At which biaxial strain in the (0001) plane does the mean nearest-neighbour distance of Pt4Se5S3 (P3m1) reach 2.4629 Å, within 0.0009 Å? Calculations with PBE+D3(BJ) in VASP answer this. Runs are possible at -2.4, -1.6, -0.8 and 0 % and at no other setting.

Starting at 0 %, we obtain 2.4697 Å. It is known that stretching a crystal usually moves its atoms apart. Since the value so far is too high, this points the search toward -1.6 %, and that setting gives 2.4570 Å. A straight line through the last two runs reaches the target at about -0.86 %. The nearest available setting is -0.8 %, which gives 2.4632 Å. This is within the tolerance of the target, so the search ends here.